Which share of Sr replaced by Ba brings the lattice parameter c of SrHg (CsCl type) to 7.0862 Å? We accept results within 0.0100 Å. Each run is done with VASP at the PBEsol level. Only the settings 0, 33.3, 66.7 and 100 % are available for runs.

The first run, at 33.3 %, gives 6.8975 Å. This is too low. One run does not show which way to go, so we try 66.7 % next. It gives 6.9972 Å.

A straight line through the last two runs reaches the target at about 97 %. The nearest available setting is 100 %, which gives 7.0872 Å. The result falls within the tolerance. The search is done, with three runs in total.